At what pressure does the lattice parameter a of SiO2 (Fd-3m) reach 7.433 Å, within 0.004 Å? Calculations with PET-OMat-S in UPET answer this. The choice of setting is limited to 0, 1.5, 3 and 4.5 GPa.

A first calculation at 0 GPa gives 7.459 Å.

Current value: too high. Because pressure usually shortens the lattice parameters, we move to 1.5 GPa. Result: 7.433 Å. Close enough to the target of 7.433 Å. The search ends after two runs.